# Screening crystals that contain sulfur for a chosen minimum direct gap

I go through 11 crystals that contain sulfur one by one, calculating the minimum direct gap with r2SCAN in VASP 6.6.1, until one is within 0.10 eV of 1.88 eV. Before these calculations I had relaxed all crystal structures with PBE.

For all candidates the mean atomic mass is known beforehand, as listed here:

```
candidate,structure,mean atomic mass (u)
Al2Tl2SO3,R-3m,67.8
PbS,rock salt,119.6
SiS2,I-42d,30.7
SnPbTeS,R3m,121.4
La2SO2,P-3m1,68.4
Mg3Zn4Se5S2,R3m,56.7
Li2CS3,C2/m,20.3
Li8S3O,Pm-3m,14.0
Na2SO4,Fddd,20.3
Rb3NaLi4S4,P-43m,36.3
AuSbS2,C2/c,95.7
```

For crystals that contain sulfur, earlier results suggest that the minimum direct gap is mostly smaller where the mean atomic mass is higher. I pick candidates on that basis.

The first crystal I calculate is SnPbTeS, with a minimum direct gap of 0.48 eV. Too low. I switch to a lower mean atomic mass, choosing AuSbS2 at 95.7 u: 1.73 eV. That is below the target. I move to a lower mean atomic mass and take La2SO2 (68.4 u), which gives 3.60 eV. Stopping the search. The rule I followed, together with the results so far, points to a mean atomic mass between 68.4 u and 95.7 u for the crystal I am after. I have no untried candidate in that window. Of everything I computed, AuSbS2 came closest, at 1.73 eV.